To find the crystal among 14 crystals of four elements whose maximum zone-centre phonon frequency without LO shift is 429 cm⁻¹, within 30 cm⁻¹, the candidates were calculated one by one with UPET at the PET-OMat-S+D3(BJ) level. Since the mean atomic mass is already available for every candidate, it is given in the following table.

```
candidate   structure  mean atomic mass (u)
In2B3PN4         Imm2                  34.9
BaNb2P2O11       R-3m                  35.1
YSc4Al2N7         R3m                  30.1
K2TlAgF6        Fm-3m                  50.4
GeSn3Se6S2      P-3m1                  80.6
MgPbBr2Cl2         Cm                  77.0
BiSbTe2Se          Pm                 133.0
Al2Ga3InN6         Cm                  38.5
Sc2GaIn2N5        R3m                  45.9
HfSn3Se5S3         Pm                  85.5
AlIn3Sb3N         R3m                  93.8
Mo3TeSe4S          Cm                  84.8
ZnCdBrN           R3m                  67.9
LiGa2AgS4       I-42m                  47.8
```

Among crystals of four elements, previous results suggest that when the mean atomic mass is higher, the maximum zone-centre phonon frequency without LO shift is mostly lower, so this relation was used to select candidates.

The search begins with Mo3TeSe4S, for which the calculation gives 398 cm⁻¹. This is too low, so the next candidate should have a lower mean atomic mass: GeSn3Se6S2, with a mean atomic mass of 80.6 u, which gives 327 cm⁻¹. Against the rule of thumb, GeSn3Se6S2 moved the result further from the target, which shows that the mean atomic mass alone does not decide the outcome, and the search goes on. Because the last result is too low, ZnCdBrN was taken next, as its mean atomic mass of 67.9 u is lower, and the calculation gives 326 cm⁻¹. This does not fit the rule of thumb, since the result for ZnCdBrN is further from the target, which means that more than the mean atomic mass is involved, and the search continues. Since the result is too low, I chose a crystal with a lower mean atomic mass next, namely K2TlAgF6 (50.4 u), and it gives 408 cm⁻¹. That is within the tolerance, which identifies this crystal as the one being searched for.